### Hf2Ti2C3N (R3m): finding the strain along [1-100] under uniaxial stress that gives the wanted density

This page records a search for the strain along [1-100] under uniaxial stress that brings the density of Hf2Ti2C3N (R3m) to 9.487 g/cm³ (tolerance 0.009 g/cm³), using PET-OMAD-S in UPET. I have -1.6, -0.8, 0, +0.8 and +1.6 % to choose from when setting up runs, and nothing in between.

First run: 0 %, result 9.553 g/cm³.

The result so far is too high. Since stretching a crystal usually lowers its density, I moved to +1.6 %, which gives 9.467 g/cm³.

Between 0 % and +1.6 % lies the target, so +0.8 % is next: 9.510 g/cm³.

The search ends without a match. The target of 9.487 g/cm³ lies between the results for +0.8 % and +1.6 %, which are neighbouring settings, but neither is within the tolerance. The closest is +1.6 %, with 9.467 g/cm³. A straight line between the two results reaches the target at about +1.23 %.